# Search among crystals that contain titanium for a set shear modulus

Search among 14 crystals that contain titanium for a shear modulus of 35 GPa, tolerance 5 GPa. Method: PET-OMAD-S in UPET, one candidate per run.

Earlier calculations give the formation energy of each candidate:

```json
[
  {"candidate": "Ti3WSi4", "structure": "Pm", "formation energy (eV/atom)": -0.68},
  {"candidate": "Ti4Ta3VC8", "structure": "C2/m", "formation energy (eV/atom)": -0.84},
  {"candidate": "TiMo4", "structure": "Fmmm", "formation energy (eV/atom)": -0.05},
  {"candidate": "TiAg", "structure": "P4/nmm", "formation energy (eV/atom)": -0.07},
  {"candidate": "ZrTi3C4", "structure": "Pm-3m", "formation energy (eV/atom)": -0.85},
  {"candidate": "Ti2CuAg", "structure": "P4/mmm", "formation energy (eV/atom)": -0.02},
  {"candidate": "Ti2WMoSi8", "structure": "C222", "formation energy (eV/atom)": -0.58},
  {"candidate": "TiMo2N", "structure": "P4/nmm", "formation energy (eV/atom)": -0.90},
  {"candidate": "TiRuMo2CN", "structure": "Pmm2", "formation energy (eV/atom)": -0.39},
  {"candidate": "ZrTiC2", "structure": "C2/m", "formation energy (eV/atom)": -0.86},
  {"candidate": "TiRh3", "structure": "Cu3Au type", "formation energy (eV/atom)": -0.65},
  {"candidate": "Ti2WMoCN", "structure": "Imm2", "formation energy (eV/atom)": -0.72},
  {"candidate": "ZrTiMo2Si8", "structure": "Pm", "formation energy (eV/atom)": -0.49},
  {"candidate": "TiAlIrRu", "structure": "F-43m", "formation energy (eV/atom)": -0.96}
]
```

For crystals that contain titanium, earlier results show a trend: those with a higher formation energy mostly have a lower shear modulus. The search uses this.

First candidate: ZrTiMo2Si8. Its shear modulus is 69 GPa. Above target. Next candidate: TiAg, whose formation energy is higher at -0.07 eV/atom. Result: 32 GPa. This crystal fits the target 35 GPa. The search ends here, after two runs.